I look for the share of Hf replaced by Zr that gives Hf2Si3Ge (C2) a volume per atom of 16.378 Å³, within 0.020 Å³. Method: PBEsol, run in VASP. Runs are possible at 0, 25, 50, 75 and 100 % only.

At 100 % the result is 16.563 Å³.
I started at one end of the available settings and the value was too high. Every remaining setting lies on one side. With 50 % the value is 16.330 Å³.
Bracketed by 50 % and 100 %. I try 75 %, which lies between, and get 16.446 Å³.
There is no setting to report. The target sits between the results for the adjacent settings 50 % and 75 %, and neither is close enough. Of the two, 50 % is closer (16.330 Å³). On a straight line between them, 16.378 Å³ corresponds to about 60 %.